I look for the biaxial strain in the (0001) plane that gives WMoSe4 (P-6m2) a volume per atom of 20.4 Å³, within 0.1 Å³. Method: PET-OMat-S+D3(BJ), run in UPET 0.3.1. Runs are possible at -1.6, -0.8, 0, +0.8 and +1.6 % only.

The first run, at -1.6 %, gives 19.4 Å³. The value so far is too low. Since stretching a crystal usually gives it more volume, I moved to -0.8 %, which gave 19.7 Å³. Drawing a straight line through the last two results, I expect the target at about +1.07 %. At +0.8 %, the nearest setting, the result is 20.1 Å³. The last two points, joined by a straight line, put the target near +2.00 %. Closest available: +1.6 %. It gives 20.4 Å³. That is within the tolerance, so I stop here.